# Tuning the transverse speed of sound of Sr (fcc) by share of Sr replaced by Ca

For Sr (fcc), which share of Sr replaced by Ca gives a transverse speed of sound of 1.52 km/s within 0.04 km/s? Calculations with PBE in the unnamed plane-wave code decide. Runs can be made only at 0, 33.3, 66.7, 83.3 and 100 %.

First result, at 100 %, is 2.26 km/s.

Since the first run already sat at an end of the range and came out too high, every remaining candidate lies on one side of it. Next: 83.3 %. Result: 2.04 km/s.

Estimate (straight line, last two runs): 44 %. Available setting closest to it: 33.3 %, with 1.61 km/s.

Right direction, too short. Next run at 0 %: 1.52 km/s.

The target is 1.52 km/s, and this result is within the tolerance. Total: four runs.